Using GPAW 26.7.0 at the PBE level, we search for the strain along a shortest lattice vector under uniaxial stress at which the mean nearest-neighbour distance of Bi2S3 (single layer) equals 2.7960 Å within 0.0008 Å. Runs could be performed exclusively at 0, +1.5, +3 and +6 %, and no intermediate settings were considered.

An initial calculation at +6 % yields 2.7803 Å.

A result that is too low at the outermost setting leaves only one direction open. The subsequent run therefore used +1.5 %, for which the value was 2.7926 Å.

From a linear estimate through the last two points, the target is expected near +0.3 %. We therefore run at 0 %, the closest available setting, and obtain 2.7964 Å.

With this result inside the tolerance, the search is complete after three runs in total.